On the choice of biaxial strain in the (010) plane for a given band gap of BN (Fmm2)

This search seeks the biaxial strain in the (010) plane for which BN (Fmm2) has a band gap of 4.756 eV, with a tolerance of 0.010 eV. Each run is an HSE06@PBE calculation performed in GPAW. The calculations were performed on structures that had been relaxed with rev-vdW-DF2 beforehand. Within this study, a crystal can be evaluated at -3.6, -2.4, -1.2 and 0 % only.

The first run, at -3.6 %, gives 4.813 eV. The first run used the extreme setting, and the value it gave is too high. Only settings on one side of the range remain, so -1.2 % is tried next. It gives 4.680 eV.

A straight line through the last two results reaches the target at about -2.6 %. The nearest available setting, -2.4 %, gives 4.754 eV. The target of 4.756 eV is thereby met within the tolerance, and the search stops here.